## TiB2 (P6/mmm): finding the share of Ti replaced by Zr that gives the wanted maximum zone-centre vibration frequency

At what share of Ti replaced by Zr does the maximum zone-centre vibration frequency of TiB2 (P6/mmm) reach 780.33 cm⁻¹, within 6.00 cm⁻¹? We answer this with PBEsol calculations in Quantum ESPRESSO 7.5. Pick from 0, 33.3, 66.7 and 100 %. Those are the only settings we can run.

Our first setting is 33.3 %. It gives 890.03 cm⁻¹. Too high. We do not yet know which way the setting should move. A second run at 100 % gives 780.96 cm⁻¹. The search ends here, after two runs, since this result meets the target within the tolerance.